Search for a given ionisation energy among films with (11-20) faces

Calculations with PBE in Quantum ESPRESSO, done one candidate at a time, are used to find which of 11 films with (11-20) faces has an ionisation energy of 5.8 eV within 0.1 eV. Below, the band gap of each candidate is given as found in earlier calculations.

| candidate | crystal structure | film | band gap (eV) |
|---|---|---|---|
| SiC(11-20) | P-6m2 | 9.3 Å | 0.727 |
| Cd5Te4S(11-20) | R3m | 4.6 Å | 1.946 |
| HfTiSi2C4(11-20) | P3m1 | 8.1 Å | 0.967 |
| Ga4CdAs4Se(11-20) | R3m | 6.2 Å | 0.611 |
| Al2CS(11-20) | P3m1 | 6.9 Å | 1.513 |
| CdPbSeS(11-20) | R3m | 8.3 Å | 1.460 |
| AlH3(11-20) | R-3c | 9.0 Å | 1.926 |
| Li3LaSeC(11-20) | P3m1 | 6.1 Å | 0.957 |
| AlInP2(11-20) | – | 8 Å, P at the surface | 1.515 |
| Sr2IBrCl2(11-20) | R3m | 7.2 Å | 3.658 |
| HgCdTe2(11-20) | R3m | 7.1 Å | 0.991 |

Within films with (11-20) faces, earlier results link a larger band gap to a higher ionisation energy in most cases, which guides the choice of candidates.

A first calculation, for HfTiSi2C4(11-20), yields 4.0 eV.

With the result too low, Cd5Te4S(11-20) is chosen for its larger band gap of 1.946 eV. It returns 5.5 eV.

Since the result falls short of the target, Sr2IBrCl2(11-20) follows, its band gap being larger at 3.658 eV. The result is 5.8 eV.

This crystal matches the target of 5.8 eV and is the one that was looked for. The search ends after three runs.